Which of 14 crystals that contain iron has a longitudinal speed of sound of 7.82 km/s, within 0.10 km/s? The longitudinal speed of sound is calculated for one candidate at a time, with MACE-MPA-0 in MACE 0.3.16. The mean nearest-neighbour distance of every candidate is known from earlier calculations. Here they are.

| candidate | structure | mean nearest-neighbour distance (Å) |
|---|---|---|
| GaFe3Co4 | P4/mmm | 2.4716 |
| FeCu7 | Fm-3m | 2.5784 |
| MnFe2Co | R-3m | 2.4847 |
| MnFeNiPt | Cmmm | 2.5717 |
| Fe2Co3Pt3 | P4mm | 2.5585 |
| FeCoB2 | Amm2 | 1.9670 |
| FeCo3Ni3Pt | P4mm | 2.5176 |
| MnFe2Co2Ni7 | P2/m | 2.4945 |
| Fe7Ni2 | P-31m | 2.5261 |
| Fe5Ni | Cmmm | 2.4752 |
| Sc2Zn4FeGe2 | I4/mmm | 2.5924 |
| MnFe4Co3 | Cmm2 | 2.4435 |
| TiAlFeCo | F-43m | 2.5183 |
| Sc2Al4FeGe2 | I4/mmm | 2.5688 |

Earlier results for crystals that contain iron help here. In these, the longitudinal speed of sound is mostly lower when the mean nearest-neighbour distance is larger.

We begin with FeCu7 and get 4.74 km/s.

Too low. Next is FeCoB2, whose mean nearest-neighbour distance is smaller (1.9670 Å). The result is 7.84 km/s.

The result meets 7.82 km/s. This is the crystal we sought, found after two runs.